The aim of this search is to find the pressure at which the density of Ti3AlN (Pm-3m) reaches 4.655 g/cm³, within 0.007 g/cm³. Each setting is checked by a calculation with LDA in CP2K. Calculations are limited to a fixed set of settings, namely 0, 1.5, 3 and 6 GPa.

The first run, at 0 GPa, gives 4.615 g/cm³. It is known that pressure raises the density. With the value so far too low, the workflow continues on the side this indicates and calculates 3 GPa, which yields 4.687 g/cm³.

The linear estimate from the last two runs is about 1.7 GPa. Taking the nearest available setting, 1.5 GPa, the calculation gives 4.652 g/cm³. The result is within the tolerance, so the workflow accepts it and stops the search.